# The strain along [111] under uniaxial stress required for a given density of MnNi3 (Cu3Au type)

The question considered here is at which strain along [111] under uniaxial stress the density of MnNi3 (Cu3Au type) reaches 8.474 g/cm³, to within 0.009 g/cm³. It is answered by calculations with MACE-MPA-0 in MACE. The available settings are restricted to -2, -1, 0, +1 and +2 %, and no intermediate values can be computed.

At 0 %, the starting point, the result is 8.382 g/cm³. The value obtained so far is too low. Since stretching a crystal usually lowers its density, the next run is made at -2 %, which gives 8.468 g/cm³. The deviation from the target is within the tolerance, and the search ends here.